Finding a crystal with a given mean nearest-neighbour distance among crystals that contain bismuth

To find which of 14 crystals that contain bismuth reaches a mean nearest-neighbour distance of 2.88 Å within 0.04 Å, candidates are calculated in turn with PBEsol in VASP. The following table lists the candidates together with their known mean atomic mass.

```
candidate              mean atomic mass (u)
AlBiAsP (Pmm2)                        85.46
TiPbBi2O6 (Pmm2)                      76.90
InAgBi (Imm2)                        143.89
TaNbBi2O8 (P2)                        68.32
Bi4TeSeO4 (Cmmm)                     110.65
GeSnBi2Sb2Te8 (C2/m)                 133.83
CsKBi2O6 (Fm-3m)                      68.60
LiTl2Bi (Heusler)                    156.17
Ca3BiN (Pm-3m)                        68.64
PdBiTe (P2_13)                       147.67
BiSbSe3 (C2)                         113.53
Ge2BiSbS5 (Cm)                        70.70
PtBiSb (R3)                          175.27
MgAgBi (half-Heusler)                113.72
```

Among crystals that contain bismuth, a higher mean atomic mass has mostly gone together with a larger mean nearest-neighbour distance in earlier results, and the search uses this as a guide.

We begin with TaNbBi2O8, for which the calculation gives 2.00 Å. As the result falls short of the target, we turn to a crystal with a higher mean atomic mass, namely LiTl2Bi (156.17 u), which yields 3.29 Å. Joining the last two results with a straight line points to a mean atomic mass of about 128.25 u. Among those still untried, GeSnBi2Sb2Te8 (133.83 u) is nearest, and its result is 3.00 Å. A straight line through the last two results puts the target at a mean atomic mass of about 124.59 u. Of the crystals left, MgAgBi comes nearest (113.72 u), and it gives 2.87 Å. This is the crystal the search was looking for, so no further candidates need to be checked.